Among 12 crystals that contain magnesium, one with an elastic constant C44 of 50 GPa, within 3 GPa, is to be found. Candidates are calculated one by one with r2SCAN in the unnamed code.

From earlier calculations we already know the mean nearest-neighbour distance of every candidate. These values are collected in the following table.

```
candidate    structure  mean nearest-neighbour distance (Å)
MgZrN2            P3m1                                 2.09
MgSnN2            P3m1                                 2.04
MgB2            P6/mmm                                 2.01
MgHfAl2O6           R3                                 1.90
Mg2Zn2SeS3        P3m1                                 2.40
Mg3TeS2           P3m1                                 2.50
Ca3MgO4         P4/mmm                                 2.24
Mg3InC           Pm-3m                                 2.42
Na4MgTe2Cl2     I4/mmm                                 2.77
Mg2ZnCdO4         P3m1                                 1.99
MgGeO3             R-3                                 1.89
MgAu         CsCl type                                 2.83
```

Earlier calculations on crystals that contain magnesium show that the elastic constant C44 mostly decreases as the mean nearest-neighbour distance increases. This rule, which we apply only to crystals that contain magnesium, guides the choice.

Starting with MgGeO3, we find an elastic constant C44 of 92 GPa. Too high. We therefore choose Mg2Zn2SeS3, whose mean nearest-neighbour distance is larger (2.40 Å), and find 21 GPa. The linear estimate from the last two results is a mean nearest-neighbour distance of about 2.19 Å. We take Ca3MgO4, whose mean nearest-neighbour distance of 2.24 Å is nearest, and obtain 86 GPa. Let us take stock. The rule behind the search, applied to the results we have, says the wanted crystal should have a mean nearest-neighbour distance from 2.24 Å to 2.40 Å. Checking the untried candidates shows that none has a value there. The search therefore finishes without a match, and the closest result is still Mg2Zn2SeS3's, at 21 GPa.